This search asks which of 12 crystals that contain iron reaches a bulk modulus of 82.2 GPa, with a tolerance of 5.0 GPa. The calculations use PBEsol in VASP and treat the candidates one by one. Earlier calculations have already provided the volume per atom for every candidate, as shown in the table below.

```
candidate,volume per atom (Å³)
FeNiPt2 (P4/mmm),13.18
FeN (zinc blende),9.18
FeNi3 (Cu3Au type),10.60
FeSn (CsCl type),14.67
AlFe2Sn (Heusler),12.97
FeSbI (Pmn2_1),21.17
FeN (I4/mmm),8.08
FeW3 (Fm-3m),14.61
FeCoPd (I4mm),12.34
AlFe3Co2 (P4/mmm),11.17
FeCo (CsCl type),10.96
TiAlFeCo (F-43m),11.79
```

Earlier results for crystals that contain iron show that those with a larger volume per atom mostly have a lower bulk modulus, and we can use this to guide our choice.

The first candidate is AlFe2Sn, and the calculation gives a bulk modulus of 187.8 GPa. This is too high, so we next try a crystal with a larger volume per atom: FeSbI, whose volume per atom is 21.17 Å³. It gives 85.5 GPa. With this result we have found the crystal we were after, and no further calculations are needed. In total, the search for 82.2 GPa took two runs.